# Solution sheet: change in volume per atom of point defects in crystals that contain tantalum

We look for a crystal with a change in volume per atom of −0.81 %, allowing 0.10 %. There are 10 candidates, all point defects in crystals that contain tantalum. The calculations use rVV10 in the unnamed code, one candidate at a time.

The table below gives the distance to the site's neighbours for each candidate. The values come from earlier calculations.

```
candidate      crystal structure                      defect  mean distance to neighbours (Å)
TaWSe3S                     P3m1  Sb-doped, cell of 24 atoms                            2.708
Ta2Sn3Se10                  C2/m  In-doped, cell of 30 atoms                            2.813
Ta2W2Te3Se2S3               P3m1                    12.5% Bi                            2.963
TaNbPdSe6                     Cm   P-doped, cell of 45 atoms                            2.544
TaW3Te4Se4                  P3m1  Sb-doped, cell of 36 atoms                            2.804
TaSn2Se4S2                  P3m1  Cl-doped, cell of 36 atoms                            2.856
TaS2                    P6_3/mmc   P-doped, cell of 24 atoms                            2.488
Hf3TaTeSe7                  P3m1  Sb-doped, cell of 48 atoms                            2.811
Hf2TiTaSe8                  C2/m  Sb-doped, cell of 36 atoms                            2.859
Hf4TaTe4S6                 P-3m1  Cl-doped, cell of 60 atoms                            2.675
```

Earlier results for point defects in crystals that contain tantalum show that a larger distance to the site's neighbours mostly goes with a larger change in volume per atom. We use this to choose.

The calculation for P-doped TaNbPdSe6 comes first. It gives a change in volume per atom of −0.14 %. The result is above the target. We pick a crystal with a smaller distance to the site's neighbours. This is P-doped TaS2, at 2.488 Å. It gives −0.75 %. This crystal fits. The search stops here.